Finding the thickness of a hydrogen-capped film with (11-20) faces at which SiGe3 (P3m1) reaches a target minimum direct gap

For SiGe3 (P3m1), the thickness of a hydrogen-capped film with (11-20) faces giving a minimum direct gap of 1.4 eV within 0.1 eV is located with PBEsol calculations in SIESTA. Computations were restricted to 5.9, 7.9, 9.9 and 11.9 Å.

We start at 11.9 Å, which gives 1.1 eV. The first run used an extreme setting and gave a value below the target, so only settings on one side remain. The next is 9.9 Å, which gives 1.4 eV. The target of 1.4 eV is thus met within tolerance, after two runs.